Screening crystals that contain platinum by density of states near the Fermi level

Question: which of the 10 crystals that contain platinum reaches a density of states near the Fermi level of 0.54 states/eV per atom, within 0.02 states/eV per atom? It is answered by calculating one candidate at a time with r2SCAN+rVV10 in the unnamed code. For each candidate, earlier calculations provide the mean nearest-neighbour distance:

| candidate | structure | mean nearest-neighbour distance (Å) |
|---|---|---|
| PtIrSi2 | Pmc2_1 | 2.3995 |
| Al2PtIr | Heusler | 2.6207 |
| ZrPtGe2 | P4/nmm | 2.6904 |
| NbPtSe4 | P2/m | 2.5464 |
| PtWSe4 | P3m1 | 2.5261 |
| TaPtTe4 | P2/m | 2.7306 |
| NiPtGe2 | Pmc2_1 | 2.3913 |
| HfPt | CsCl type | 2.8618 |
| PtIr3Si3Ge | Pm | 2.4014 |
| NiCu2Pt | P4/mmm | 2.5650 |

Guide for the choice: in earlier results for crystals that contain platinum, the density of states near the Fermi level is mostly higher where the mean nearest-neighbour distance is larger.

The first candidate is NiPtGe2, with a density of states near the Fermi level of 0.28 states/eV per atom. Since the value is too low, the search moves to a larger mean nearest-neighbour distance. The choice is NbPtSe4 (2.5464 Å), which gives 0.55 states/eV per atom. This is the crystal that was looked for, so the search ends here.